**Screening crystals that contain nitrogen for a wanted minimum direct gap**

This search covers 12 crystals that contain nitrogen and looks for a minimum direct gap of 2.157 eV within 0.100 eV, using r2SCAN as implemented in VASP for one candidate after another. Before starting, it helps to have the mean nearest-neighbour distance of each candidate at hand. These values come from earlier calculations:

| candidate | structure | mean nearest-neighbour distance (Å) |
|---|---|---|
| NbPbNO2 | P4/mmm | 2.19 |
| Al2Ga3N5 | I-4m2 | 1.91 |
| SbNO | Cc | 1.94 |
| K2HN | R3m | 1.79 |
| Ca2H3NO6 | P-62m | 1.32 |
| CsAuC2N2 | R-3 | 1.64 |
| InAlN2 | I-42d | 1.96 |
| Al4InP4N | R3m | 2.25 |
| ScInN2 | P4/nmm | 2.25 |
| YAl3InN5 | Imm2 | 2.08 |
| Cd4IN6Cl | C2 | 1.97 |
| CuBiNF | P3m1 | 2.03 |

Among crystals that contain nitrogen, a larger mean nearest-neighbour distance mostly goes with a smaller minimum direct gap, according to earlier results. This tells us where to look first. First up is NbPbNO2, with a result of 0.374 eV. Too low. The next candidate is Al2Ga3N5, with a smaller mean nearest-neighbour distance of 1.91 Å, and it gives 3.063 eV. From the two latest results, a straight line gives a mean nearest-neighbour distance of roughly 2.00 Å. Among those left, CuBiNF is nearest with 2.03 Å, and its result is 0.834 eV. Fitting a straight line to the last two results gives an estimated mean nearest-neighbour distance of 1.96 Å. InAlN2, at 1.96 Å, is the best match left. It yields 1.839 eV. The linear estimate says a mean nearest-neighbour distance of about 1.94 Å. We pick SbNO, whose mean nearest-neighbour distance of 1.94 Å is the closest available, and obtain 2.120 eV. This is close enough: SbNO gives 2.120 eV.